# Screening crystals of space group Pm that contain nitrogen for a chosen refractive index

Aim: find which of 13 crystals of space group Pm that contain nitrogen reaches a refractive index of 2.32, give or take 0.01. Method PBEsol, program unnamed, one crystal at a time.

The band gap of every candidate is known from earlier calculations. I list them here.

| candidate | band gap (eV) |
|---|---|
| Si5SnN8 | 2.9 |
| Ge5SnN8 | 1.5 |
| Si2Ge3SnN8 | 2.1 |
| Si2GeSn3N8 | 1.3 |
| Al5B3N8 | 3.8 |
| Zr2HfSi3N8 | 2.0 |
| ZrSi4GeN8 | 2.5 |
| SiC3N4 | 1.3 |
| YScAlGaN4 | 1.8 |
| ScAl2GaN4 | 3.2 |
| Si4GeSnN8 | 2.7 |
| Al5In3N8 | 1.6 |
| Ga7BN8 | 2.2 |

Among crystals of space group Pm that contain nitrogen, a larger band gap has mostly gone with a lower refractive index in earlier results, so I let the band gap guide my choice.

1. Run 1 is Zr2HfSi3N8, giving 2.51.
2. Too high, so next a crystal with a larger band gap: ScAl2GaN4, at 3.2 eV. It gives 2.36.
3. The linear estimate from the last two results is a band gap of roughly 3.5 eV. The closest remaining candidate is Al5B3N8, at 3.8 eV. Result: 2.21.

No match found. I made three runs in total. The data so far and the search rule suggest the crystal should have a band gap from 3.2 eV to 3.8 eV, but every candidate left untried falls outside that range. The closest was ScAl2GaN4 (2.36).